### Which share of In replaced by Al brings ScIn3O6 (R3) to the wanted volume per atom

You wanted to know at which share of In replaced by Al ScIn3O6 (R3) has a volume per atom of 11.08 Å³, to within 0.20 Å³. I ran MACE-MPA-0 in MACE at several settings to find out. For the setting itself, the options are limited to 0, 33.3, 50, 83.3 and 100 %.

I started at 0 %, which gave 12.93 Å³. After the first result came back too high at an end of the range, the search could only go one way. 50 % was next in line and returned 11.04 Å³. With that, the target of 11.08 Å³ is met within the tolerance, and the search is done.